# The volume per atom of SiGe3Sn2N8 (Pm) as a function of strain along [001] under uniaxial stress: locating the target

The question for SiGe3Sn2N8 (Pm) is at which strain along [001] under uniaxial stress its volume per atom reaches 13.346 Å³, within 0.010 Å³. We are answering it with PBEsol calculations in VASP 6.6.1. Runs are only possible at -2, -1, 0, +1 and +2 %.

First up is the run at 0 %, which gives 13.205 Å³. Our current value is too low, and stretching a crystal usually gives it more volume. That tells us which side to search, so the next setting was +1 %, giving 13.274 Å³.

A linear estimate from the last two runs points to about +2.0 %. The nearest available setting is +2 %, and it gives 13.347 Å³. We are now within the tolerance of the target, so no further runs are needed. In total the search took three runs.